Using VASP 6.6.1 with LDA, we look for the biaxial strain in the (001) plane at which the density of NdZnSbO (P4/nmm) comes to 7.634 g/cm³, to within 0.010 g/cm³. Sampling is restricted to -1.5, -0.75, 0, +0.75 and +1.5 %, with nothing in between.

First run: 0 %, giving 7.535 g/cm³. The value so far is too low. Since stretching a crystal usually lowers its density, the next run moves to -0.75 %, which gives 7.585 g/cm³.

By a linear estimate, the target lies at about -1.49 %. Running at the nearest setting, -1.5 %, yields 7.635 g/cm³. This falls within the tolerance, so the search for 7.634 g/cm³ ends with three runs.